This search seeks the share of Cs replaced by Rb for which CsGaS2 (C2/c) has a mean nearest-neighbour distance of 2.5892 Å, with a tolerance of 0.0030 Å. Each run is an r2SCAN calculation performed in VASP 6.6.1. Within this study, a crystal can be evaluated at 0, 25, 50, 75 and 100 % only.

At 75 %, the initial calculation yields 2.6006 Å. As the result exceeds the target and its dependence on the setting is not yet known, a second point is taken at 25 %, which gives 2.6242 Å. A linear estimate from the last two runs places the target near 99 %. The closest setting available is 100 %, which yields 2.5879 Å. With this result inside the tolerance, the search is complete after three runs.